### Finding the share of Ge replaced by Sn that gives GeS2 (P4_2/nmc) a chosen density

The aim is a density of 3.872 g/cm³ for GeS2 (P4_2/nmc), within 0.020 g/cm³, and the setting to vary is the share of Ge replaced by Sn. Each run is an r2SCAN+D3(BJ)-ATM calculation in the unnamed code. I can only run the calculation at 0, 25, 50, 75 and 100 %, so I will restrict the search to these settings.

At 0 % I obtain 3.385 g/cm³. Since the first run sat at the edge of the range and fell short, I can only move in one direction. I take 50 % and obtain 3.639 g/cm³. From a straight line through the two latest points I estimate about 96 %. So I run at 100 %, the nearest setting available, and find 3.882 g/cm³. That meets the target 3.872 g/cm³ within the tolerance, and I stop.